Question: which of these 8 crystals with the cubic perovskite structure reaches a lattice parameter a of 3.879 Å, within 0.009 Å? I answer it by calculating candidates one by one with r2SCAN+D3(BJ)-ATM in the unnamed plane-wave code. For every candidate the mean atomic mass is known beforehand:

| candidate | mean atomic mass (u) |
|---|---|
| KMgF3 | 24.1 |
| RbTaO3 | 62.9 |
| BaZrO3 | 55.3 |
| CsTaO3 | 72.4 |
| CsMgF3 | 42.8 |
| KNbO3 | 36.0 |
| NaMgF3 | 20.9 |
| KTaO3 | 53.6 |

In earlier results for crystals with the cubic perovskite structure, the lattice parameter a is mostly larger when the mean atomic mass is higher. This tells me which candidate to try. The first candidate is RbTaO3. Its lattice parameter a is 4.026 Å. To bring the value down I need a lower mean atomic mass, so I calculate CsMgF3 (42.8 u) and find 4.181 Å. With CsMgF3 I went further from the target, contrary to the rule of thumb. The mean atomic mass alone does not decide the matter, and I go on. To bring the value down I need a lower mean atomic mass, so I calculate NaMgF3 (20.9 u) and find 3.876 Å. That matches the target of 3.879 Å within the tolerance, so I stop here.